This report tracks a search among 10 crystals of four elements for an elastic constant C11 of 98.9 GPa within 10.0 GPa, using SevenNet-l3i5 in SevenNet, one candidate per run. The mean nearest-neighbour distance of each candidate is known from earlier calculations:

```
candidate,structure,mean nearest-neighbour distance (Å)
Al3NiCuPt,P4mm,2.574
LuGa2BiO6,P-3m1,2.019
CoCuAgIr,P3m1,2.631
AlCdSbSe,R3m,2.586
Cs4NbAlBr12,R-3m,2.802
Rb2ZnCoCl6,P-3m1,2.678
Hf2Ga2InN5,R-3m,2.232
Mg2Sc3AlO8,R-3m,2.008
ZrHf4CN4,R3m,2.259
CoNi3Pt2Si6,P4mm,2.378
```

Among crystals of four elements, a larger mean nearest-neighbour distance has mostly gone with a lower elastic constant C11 in earlier results, and the choice follows this.

Run 1, CoNi3Pt2Si6: 141.5 GPa.

Too high. We move to a larger mean nearest-neighbour distance and take AlCdSbSe (2.586 Å), which gives 65.8 GPa.

A straight line through the last two results puts the target at a mean nearest-neighbour distance of about 2.495 Å. Of the remaining candidates, Al3NiCuPt comes nearest (2.574 Å) and gives 127.1 GPa.

The search has ended without a match. The results so far and the search rule put the wanted mean nearest-neighbour distance between 2.574 Å and 2.586 Å, but no untried candidate falls in that range. The closest result came from Al3NiCuPt, with 127.1 GPa.